The strain along [001] under uniaxial stress that gives ScInCu2O4 (C2/m) a chosen transverse strain

The aim is to find the strain along [001] under uniaxial stress at which the transverse strain of ScInCu2O4 (C2/m) reaches -0.209 %, within 0.040 %. Calculations with r2SCAN in VASP answer this. Runs were possible only at the settings -1.5, -0.75, +0.75 and +1.5 %.

A first calculation at +1.5 % returns -0.360 %. The result so far is too low. It is known that a crystal that is stretched in one direction usually shrinks across it. The next run therefore uses -0.75 %. It gives 0.180 %.

The last two runs suggest, on a straight line, a setting of about +0.87 %. The closest available choice is +0.75 %, which gives -0.187 %. This is close enough to the target value of -0.209 %. The search therefore ends.